## Finding a crystal of the desired formation energy among crystals that contain strontium

We looked for a crystal with a formation energy of -0.3362 eV/atom, within 0.0800 eV/atom, among 11 crystals that contain strontium. Each candidate was calculated in turn with HSE06 in VASP 6.6.1.

For every candidate, the mean atomic mass had been known beforehand. The values are given below.

\begin{tabular}{lr}
\hline
candidate & mean atomic mass (u) \\
\hline
SrCaO2 (R-3m) & 39.9 \\
Sr2NF (Fd-3m) & 52.1 \\
SrCaSn2O6 (P4/mmm) & 46.1 \\
SrYPb6 (Fm-3m) & 177.5 \\
SrZrO3 (R-3c) & 45.4 \\
SrCaO2 (P4/mmm) & 39.9 \\
SrS2 (Immm) & 50.6 \\
BaSrZn2O4 (Amm2) & 52.5 \\
Sr2CaSe3 (P-3m1) & 75.4 \\
Sr2HfTiO6 (I4/m) & 49.8 \\
Sr2ScRuO6 (C2/m) & 41.7 \\
\hline
\end{tabular}

Among crystals that contain strontium, a higher mean atomic mass had mostly gone with a higher formation energy in earlier results. The choice of candidates followed this trend. For SrZrO3, the first candidate, the formation energy was -3.4633 eV/atom. Too low a value led to SrYPb6, whose mean atomic mass of 177.5 u was higher. The calculation gave -0.3804 eV/atom. This crystal was therefore the one sought, and the search ended after two runs.